**Screening crystals that contain gallium for a chosen estimated Vickers hardness**

Goal: among 11 crystals that contain gallium, a crystal with an estimated Vickers hardness of 5.1 GPa (within 0.3 GPa). Each candidate was run singly with PET-MAD-S 1.6+D3(BJ) in UPET 0.3.1. For each candidate the bulk modulus had been calculated before. The table gives these values.

```
candidate         bulk modulus (GPa)
Al2Ga2InP5 (Cm)                   78
Al2Ga2InN5 (Cm)                  190
AlGa2As3 (P3m1)                   68
Ga3InP4 (P-43m)                   78
Al2Ga2InSb5 (Cm)                  50
GaIn4Sb4P (Cm)                    49
Ga2In2Sb3P (C2)                   52
Ga3InSb4 (P3m1)                   48
AlGa2In3P6 (Cm)                   73
Al2Ga2InAs5 (Cm)                  66
AlGa3P2N2 (Cm)                   121
```

Previous results for crystals that contain gallium had shown that the estimated Vickers hardness was mostly higher where the bulk modulus was higher. This was used to pick candidates.

The first crystal calculated was GaIn4Sb4P, with a result of 3.6 GPa. To bring the value up toward the target, a higher bulk modulus was tried: Al2Ga2InAs5, at 66 GPa, which gave 5.6 GPa. Since the value was too high, the next candidate needed a lower bulk modulus. Ga2In2Sb3P, at 52 GPa, was run and gave 4.2 GPa. Stopped the search after three runs. The results and the search rule placed the bulk modulus of the wanted crystal between 52 GPa and 66 GPa. No remaining candidate had a bulk modulus in that range. The closest was Al2Ga2InAs5, with 5.6 GPa.